**Which of the crystals of space group P-3m1 that contain rhodium has the wanted density?**

Using PBEsol in VASP 6.6.1, we calculate the density of 8 crystals of space group P-3m1 that contain rhodium one at a time until one reaches 7.8 g/cm³, within 0.3 g/cm³. The table lists the mean atomic mass of each candidate, which we already know.

| candidate | mean atomic mass (u) |
|---|---|
| Rb2LiRhCl6 | 49.3 |
| Rb2LiRhF6 | 39.5 |
| Cu2Rh | 76.7 |
| Li2AlRhO4 | 26.0 |
| RhIr | 147.6 |
| Ti3NiRh2 | 68.0 |
| Sc3Au2Rh | 105.3 |
| Rb2LiRhBr6 | 76.0 |

For crystals of space group P-3m1 that contain rhodium, earlier results link a higher mean atomic mass to a higher density in most cases. We let this steer the search.

The first candidate is Rb2LiRhCl6. It gives 3.3 g/cm³.

The value is too low. Next comes Cu2Rh, whose mean atomic mass of 76.7 u is higher, and it gives 10.4 g/cm³.

Linear estimate: a mean atomic mass of about 66.7 u. Among the remaining crystals, Ti3NiRh2 (68.0 u) comes nearest, and its result is 8.0 g/cm³.

So this is the crystal we want. The search takes three runs in total.